Among 11 crystals that contain aluminium, you look for a formation energy of −1.2940 eV/atom, with a tolerance of 0.0500 eV/atom. The calculations run one by one in UPET with PET-OMat-S.

Previous calculations supply the mean nearest-neighbour distance of all candidates, listed below.

| candidate | structure | mean nearest-neighbour distance (Å) |
|---|---|---|
| Al4In | R-3m | 2.858 |
| AlGa6Sb4As3 | R3m | 2.563 |
| NbAl6W | C2/m | 2.703 |
| La2AlAg5 | R-3m | 2.957 |
| YSc2Al3N6 | C2/m | 2.071 |
| Al2CoCu | Pmc2_1 | 2.466 |
| Al2Cd | CdI2 type | 2.892 |
| YScAl8In2N12 | Cm | 1.948 |
| Zr2HfAl3Ni3 | Amm2 | 2.574 |
| Ti2Al9W | P4/mmm | 2.780 |
| AlIn4Sb2N3 | R3m | 2.365 |

For crystals that contain aluminium, previous calculations show that mean nearest-neighbour distance and formation energy mostly rise together. A larger mean nearest-neighbour distance thus points to a higher formation energy, and we choose accordingly. You start with Al2CoCu, which gives −0.3153 eV/atom. That is too high, so the next candidate has a smaller mean nearest-neighbour distance: YSc2Al3N6, with 2.071 Å. It gives −1.3024 eV/atom. The value is close enough to −1.2940 eV/atom, so this crystal is the answer.